Here is the question. At which biaxial strain in the (100) plane does the volume per atom of SiGe3 (P-4m2) reach 20.83 Å³, within 0.05 Å³? We answer it with LDA calculations in CP2K 2026.2. The catch is that runs exist for -3, -2, -1 and 0 % and for nothing in between.

The first run is at 0 %. It gives 21.19 Å³. The value came out too high. What we know is that stretching a crystal usually gives it more volume. So -2 % is the sensible next step. It gives 20.55 Å³. From a straight line through the last two runs, the target sits at roughly -1.1 %. Running at -1 %, the closest option, gives 20.86 Å³. This is close enough to 20.83 Å³. We are done, after three runs.

Here are all the runs from above, in the order they were made.

| strain (%) | volume per atom (Å³) |
|---|---|
| 0 | 21.19 |
| -2 | 20.55 |
| -1 | 20.86 |